We searched among 12 gallium vacancies for one with a defect formation energy of 7.1 eV, within 0.2 eV, calculating the defect formation energy with PET-OMat-S in UPET for one candidate at a time. The following table gives, for each candidate, the outward shift of the neighbours known from earlier calculations.

```
candidate	crystal structure	defect	mean outward shift of neighbours (Å)
ZnGa2Te4	I-4	Ga vacancy (site 2 of 2), cell of 34 atoms	-0.5
NaGaSe2	I4/mcm	Ga vacancy, cell of 31 atoms	0.0
ScZrGa2Ge2	Amm2	Ga vacancy (site 1 of 2), cell of 35 atoms	-0.1
Al2Ga4SbP5	Cm	Ga vacancy (site 2 of 4), cell of 23 atoms	-0.1
GaSe	–	Ga vacancy (site 1 of 3), sheet, cell of 35 atoms	-0.4
Ti2AlGa	Cmmm	Ga vacancy, +0.75% biaxial strain in the (100) plane, cell of 31 atoms	0.0
Ga3In2As3P2	Cm	Ga vacancy (next to 2 As and 2 P), cell of 29 atoms	-0.2
Ga3NO3	R-3m	Ga vacancy (next to 6 O), cell of 27 atoms	0.2
AlGa4As4P	Cm	Ga vacancy (site 4 of 4), cell of 29 atoms	-0.1
Ga3AsP2	P3m1	Ga vacancy (next to 4 P), cell of 23 atoms	-0.1
Ga3SbAsP	P3m1	Ga vacancy (next to 3 As and 1 Sb), cell of 23 atoms	-0.3
AlGa5N6	Cm	Ga vacancy (site 1 of 5), cell of 23 atoms	0.2
```

Earlier results for gallium vacancies show that those with a larger outward shift of the neighbours mostly also have a higher defect formation energy, and this trend guided the choice among the candidates. The search started with the Ga vacancy in Al2Ga4SbP5, whose defect formation energy comes out as 3.7 eV. The value falls short of the target, and we therefore selected the Ga vacancy in Ga3NO3, whose outward shift of the neighbours of 0.2 Å is larger. Its calculation gives 7.1 eV. This crystal is therefore the one sought, and the search ended after two runs.